We look for the pressure that brings the lattice parameter b of LaScAl2O6 (Imm2) to 7.386 Å, with a tolerance of 0.004 Å. Each run uses PBEsol in VASP 6.6.1. Only the settings 0, 1.5, 3 and 4.5 GPa are available for runs.

At 3 GPa, the first calculation yields 7.357 Å. The current value is too low. From physics we know that pressure usually shortens the lattice parameters, so 0 GPa is the sensible next choice. It yields 7.399 Å. Drawing a straight line through the last two results puts the target near 0.9 GPa. The run at 1.5 GPa, the nearest setting, gives 7.377 Å. The target of 7.386 Å lies between the results for 0 GPa and 1.5 GPa, which are neighbours among the available settings. Neither result falls within the tolerance, so the search ends without a match. The closest is 1.5 GPa with 7.377 Å, and linear interpolation puts the target at about 0.9 GPa.